Using HSEsol in the unnamed plane-wave code, I vary the thickness of a hydrogen-capped film with (11-20) faces until the band gap of Si3Sn (R3m) is 2.0 eV to within 0.1 eV. The crystal structures had been relaxed with PBE before these calculations. My runs have to be done at one of 6.1, 8.1, 10.2 and 12.2 Å.

Run 1 at 12.2 Å: 1.4 eV. My starting point was already at the end of the range, and the result there was too low. That leaves only one direction to go, so the next run was 10.2 Å, which gave 1.5 eV. Closer, but not there yet. Going further in the same direction, 8.1 Å gives 1.7 eV. Still short of the target after a step the right way. I tried 6.1 Å, further on: 2.0 eV. This is within tolerance, so the search ends after four runs.